The question is at which share of Se replaced by S the lattice parameter a of Ga2CuPSe2 (I-4m2) reaches 3.8502 Å, within 0.0060 Å. I answered it with r2SCAN+D3(BJ)-ATM calculations in the unnamed plane-wave code. My runs are limited to 0, 25, 50, 75 and 100 %, with nothing in between.

First I tried 75 %. That gives 3.7929 Å. That is too low, and one run doesn't tell me which way to go, so I made a second run at 50 %. It gives 3.8218 Å. A straight line through the last two runs reaches the target at about 25 %. The nearest setting I can use is 25 %, which gives 3.8516 Å. That meets the target within the tolerance, after three runs.

Here are all the runs I just described, in the order I made them:

| share replaced (%) | a (Å) |
|---|---|
| 75 | 3.7929 |
| 50 | 3.8218 |
| 25 | 3.8516 |